## Na2LaNdO4 (I-4m2): finding the strain along [110] under uniaxial stress that gives a chosen volume per atom

The task is to find the strain along [110] under uniaxial stress that gives Na2LaNdO4 (I-4m2) a volume per atom of 16.35 Å³, to within 0.01 Å³. The volume per atom is calculated with MACE-MPA-0 in MACE. The settings open to calculation are 0, +1, +2 and +3 %.

The first run, at 0 %, gives 16.21 Å³. The current value is too low. Since stretching a crystal usually gives it more volume, the setting should move accordingly. The next run uses +1 %. Its value is 16.26 Å³.

A linear estimate from the last two runs puts the target near +2.8 %. We run at +3 %, the closest available setting, and obtain 16.35 Å³. The result falls within the tolerance around the target. The search is complete after three runs.